Which biaxial strain in the (001) plane brings the strain normal to the plane of Ta2CrC3 (Immm) to 0.863 % within 0.200 %? MACE-MPA-0 runs in MACE 0.3.16 decide it. Runs are possible only at -2, -1, +1 and +2 %.

Start at −2 %, giving 1.789 %.

So far the value is too high. It is known that a crystal that is stretched in a plane usually gets thinner across it, so the next run uses −1 % and gives 0.878 %. This lies within tolerance. No further runs are needed.